A crystal with a chosen volume per atom among crystals that contain arsenic

The question is which of 10 crystals that contain arsenic reaches a volume per atom of 23.9 Å³, within 0.5 Å³. Each candidate is calculated in turn, with PET-OMat-S in UPET 0.3.1.

The table gives the known mean atomic mass of each candidate.

| candidate | mean atomic mass (u) |
|---|---|
| Mn4SbAs3 (P-6m2) | 70.8 |
| ZnPbAsP (R3m) | 94.6 |
| Al3GaAsP3 (Amm2) | 39.8 |
| In3SbAs2 (I-4m2) | 102.7 |
| Ga7Sb6As (R3m) | 92.4 |
| MgAl4As4Se (R3m) | 51.1 |
| Ga2InAsN2 (P3m1) | 59.5 |
| AlGaIn2AsP3 (Cm) | 61.8 |
| Ga3AsN2 (Imm2) | 52.0 |
| Ga2InAs3 (Imm2) | 79.8 |

For crystals that contain arsenic, earlier results link mean atomic mass and volume per atom. A higher mean atomic mass mostly comes with a larger volume per atom. The choice below follows this. The search starts with Ga2InAs3. Result: 25.7 Å³. The result is too high. Next is a crystal with a lower mean atomic mass: AlGaIn2AsP3, with 61.8 u. It gives 24.1 Å³. AlGaIn2AsP3 gives 24.1 Å³. This meets the target of 23.9 Å³, after two runs.